We searched for the pressure that brings the minimum optical phonon frequency of TiAl (P4/mmm) to 280.4 cm⁻¹ within 1.0 cm⁻¹, using PBE in CP2K 2026.2. We can run at 0, 3, 6 and 9 GPa and at no other setting.

A first calculation at 0 GPa yields 262.1 cm⁻¹.

Since the first run was already at an end of the range and came out too low, all remaining settings lie on one side. 3 GPa is next and gives 271.5 cm⁻¹.

A linear estimate from the last two runs puts the target at about 5.8 GPa, so we run the closest setting, 6 GPa, and get 279.9 cm⁻¹.

This lies close enough to the target of 280.4 cm⁻¹, and the search is complete after three runs.